# A target mean nearest-neighbour distance for Mg (hcp): search over the share of Mg replaced by Al

The share of Mg replaced by Al is sought at which the mean nearest-neighbour distance of Mg (hcp) reaches 2.875 Å, within 0.010 Å. This is answered by calculations with LDA in Quantum ESPRESSO 7.5. Calculations can be carried out at 0, 25, 50, 75 and 100 %, and at no other settings.

A first run at 100 % gives 2.793 Å. Too low a value was returned by the first run. That run had been made at an extreme setting. For this reason the remaining candidates all lie on one side, and 75 % is taken next. The result is 2.838 Å. The target is placed at about 54 % by a straight line through the last two runs. The run at 50 %, the nearest setting, gives 2.901 Å. No setting meets the tolerance. The target of 2.875 Å lies between the results of 50 % and 75 %, which are neighbours among the available settings. Neither result is close enough. The nearest is obtained with 50 %, at 2.901 Å. A straight line between the two results reaches the target at about 60 %.